## Matching a set elastic constant C11 within crystals of space group F-43m that contain lanthanum

Target: an elastic constant C11 of 22 GPa, give or take 2 GPa. Candidates: 8 crystals of space group F-43m that contain lanthanum. Method: PET-MAD-S 1.6 in UPET, one crystal per run.

From earlier calculations, the formation energy of each candidate is already known:

```
candidate  formation energy (eV/atom)
LaYMgOs                       −0.0507
BaLaAg4                       −0.1535
SrLaCd4                       −0.3579
KLaCd4                        −0.1769
BaLaMg4                       −0.1100
BaLaCd4                       −0.3320
CaLaCd4                       −0.3810
BaLi4La                        0.0914
```

Earlier results for crystals of space group F-43m that contain lanthanum show that those with a higher formation energy mostly have a lower elastic constant C11. That guides the choice here. We start with SrLaCd4, which gives 97 GPa. Too high, so we go to a higher formation energy: BaLi4La (0.0914 eV/atom), which gives 21 GPa. So this is the crystal we were looking for.